Our question is which of 11 crystals that contain tin has a volume per atom equal to 28.01 Å³, within a tolerance of 0.40 Å³. We answer it by calculating one candidate at a time, with revPBE+D3(BJ) in the unnamed plane-wave code.

To guide the search we use the mean atomic mass, which is known for each candidate and shown in the following table.

```
candidate,structure,mean atomic mass (u)
SnSe,rock salt,99
SnO2,rutile,50
SnS,rock salt,75
SnSe2,CdI2 type,92
SnSb,rock salt,120
Nb3Sn,Pm-3n,99
SnSe,Pnma,99
Sr3SnO,Pm-3m,80
SnSe2,P3m1,92
CsSnI3,cubic perovskite,126
SnS2,CdI2 type,61
```

Earlier results for crystals that contain tin show that those with a higher mean atomic mass mostly have a larger volume per atom. We use this trend to guide our choice.

1. Our starting candidate is SnO2, whose volume per atom is found to be 12.37 Å³.
2. We are below the target, so we look for a higher mean atomic mass. The choice falls on SnSe2 (P3m1), with 92 u, which gives 25.58 Å³.
3. This is too low, so we next choose a crystal with a higher mean atomic mass: SnSe (rock salt), whose mean atomic mass is 99 u. It gives 26.22 Å³.
4. The last two results define a straight line, which reaches the target at a mean atomic mass of approximately 119 u. The remaining candidate nearest to this is SnSb, with 120 u, and it gives 27.81 Å³.

This crystal meets the target within the tolerance, which concludes the search.